### Going through crystals of space group P4/mmm that contain iodine for one with the wanted Young's modulus

Goal: find which of 12 crystals of space group P4/mmm that contain iodine has a Young's modulus of 21.41 GPa, within 2.00 GPa. We calculate the Young's modulus one candidate at a time with PBE in VASP 6.6.1. For a start, here is the mean nearest-neighbour distance of each candidate from earlier calculations.

```
candidate   mean nearest-neighbour distance (Å)
CsHgIBr2                                 3.1360
Tl2IBr                                   3.5825
KTlI2                                    3.7337
Li4PbSe2I2                               2.7002
Na2HgSI                                  2.8953
Sc2PI3                                   2.8338
CsTlIBr                                  3.5807
Na6IBrO2                                 2.5197
K2IBr                                    3.6094
CsTlI2                                   3.8320
CsCdIBr2                                 3.0974
RbKIBr                                   3.5434
```

Earlier results for crystals of space group P4/mmm that contain iodine show that those with a larger mean nearest-neighbour distance mostly have a lower Young's modulus, which helps pick the next candidate.

Run 1 is KTlI2, and the Young's modulus comes out as 15.81 GPa. Too low, so we chose CsTlIBr, with a smaller mean nearest-neighbour distance of 3.5807 Å. It gives 13.02 GPa. That went the wrong way for CsTlIBr. Mean nearest-neighbour distance clearly isn't the whole story, but the search goes on. To bring the value up, I chose RbKIBr, with a smaller mean nearest-neighbour distance of 3.5434 Å, and it gave 15.02 GPa. That falls short. Trying a smaller mean nearest-neighbour distance with CsHgIBr2 (3.1360 Å) gives 20.64 GPa. That settles it: this is the crystal we were looking for.